A search of films that contain iron for a target net spin moment per atom

Our question is which of 11 films that contain iron has a net spin moment per atom equal to 1.808 μB, within a tolerance of 0.040 μB. We answer it by calculating one candidate at a time, with r2SCAN in the unnamed code. Before these calculations were made, the structures were relaxed with PBE.

Before we begin, it is helpful to see the density of states near the Fermi level of each candidate. The values in the table come from earlier calculations.

```
candidate       crystal structure                     film  DOS within 0.2 eV of the Fermi level (states/eV per atom)
Mn2Fe3B5(010)                   –   7 Å, Mn at the surface                                                      0.429
Fe2Co5(0001)                    –  14 Å, Fe at the surface                                                      0.959
Fe5Ni4Pt(110)                Pmmm                    8.4 Å                                                      0.722
FeCo3B2(110)                 Fmm2                    7.3 Å                                                      0.534
Fe2NiRu(110)               P4/mmm                    6.3 Å                                                      0.620
Fe7Co2C3(100)                   –   8 Å, Co at the surface                                                      0.586
FeCu4(10-11)                 R-3m                    8.8 Å                                                      0.455
Fe3Ni5Ru2(101)                  –  10 Å, Ru at the surface                                                      0.679
Hf2Fe3Co5(110)                  –  10 Å, Hf at the surface                                                      0.375
Fe7Os2C3(100)                   –   8 Å, Os at the surface                                                      0.691
FeB(010)                     Pnma                    8.8 Å                                                      0.533
```

Among films that contain iron, a higher density of states near the Fermi level has mostly gone together with a larger net spin moment per atom in earlier results. This helps us decide which candidate to try next.

We begin with Fe2Co5(0001). Its net spin moment per atom comes out as 2.086 μB. Since the value is too high, the next candidate should have a lower density of states near the Fermi level. We take Fe7Os2C3(100) (0.691 states/eV per atom) and find 1.555 μB. The result lies below the target. We therefore turn to Fe5Ni4Pt(110), which has a higher density of states near the Fermi level of 0.722 states/eV per atom, and obtain 1.824 μB. This crystal meets the target within the tolerance, which concludes the search.